Among 9 single layers, I looked for one with an effective hole mass of 0.513 mₑ, within 0.020 mₑ. I calculated the effective hole mass with r2SCAN+D3(BJ) in GPAW, one candidate at a time.

From earlier calculations I already have the minimum direct gap of every candidate. They are listed here:

```
candidate,minimum direct gap (eV)
HfPtSe2S2,1.20
ZrHf3Se3S5,1.15
Sn4TeSe4S3,1.06
Hf3Se5S,1.87
AlSe,3.05
WSeS,1.85
ZrHfSn2S8,1.88
CdCl2,4.69
ZnPS3,2.93
```

Among single layers, the earlier calculations mostly pair a larger minimum direct gap with a larger effective hole mass. I applied this rule only to single layers when choosing the next candidate.

I started with Hf3Se5S, whose effective hole mass came out as 0.210 mₑ. The value lies below the target, so I went on to AlSe, whose minimum direct gap is larger (3.05 eV). It gave 0.767 mₑ. Following a straight line through the last two results leads to a minimum direct gap of about 2.51 eV. I ran ZnPS3, the nearest remaining candidate at 2.93 eV, and obtained 0.491 mₑ. The search ended with no crystal found. From the rule I followed and the values collected so far, I expected the minimum direct gap of the wanted crystal to fall between 2.93 eV and 3.05 eV. No candidate left untried has a minimum direct gap in that interval. Of the crystals I did compute, ZnPS3 came closest, with 0.491 mₑ.